# Search among crystals that contain arsenic for a set volume per atom

Goal: among 12 crystals that contain arsenic, find one with a volume per atom of 14.813 Å³ (tolerance 0.600 Å³). Each candidate is calculated separately in UPET 0.3.1 at the PET-OMat-S level.

Candidates with their known mean atomic mass:

```
candidate      structure  mean atomic mass (u)
Ga5Sb3As2            R3m                 86.37
B3SbAsN             P3m1                 40.52
CuRhAs             P-62m                 80.46
Ga2InAs3           I-4m2                 79.84
TaVAsP              Imm2                 84.45
Ca2Si2As3Br3          Cm                 60.08
Ti4MoAs4C           P3m1                 59.91
B6Sb5As             P3m1                 62.38
AlGaIn4Sb4As2         Cm                 99.41
Ca4LiGaAs4            Cm                 53.67
Al5As2N3           I-4m2                 32.68
BaFeCuAs2          I-4m2                 81.31
```

For crystals that contain arsenic, earlier results link a higher mean atomic mass with a larger volume per atom in most cases. Candidates are picked with this in mind.

Beginning with BaFeCuAs2 gives 21.139 Å³. Since the value is too high, a crystal with a lower mean atomic mass is chosen next. This is Ca2Si2As3Br3, with 60.08 u, and it gives 28.502 Å³. The rule of thumb fails for Ca2Si2As3Br3: its result lies further off. The mean atomic mass is only a rough guide. To bring the value down, Al5As2N3 is chosen (mean atomic mass 32.68 u, lower). Result: 14.733 Å³. That matches. Search done after three runs.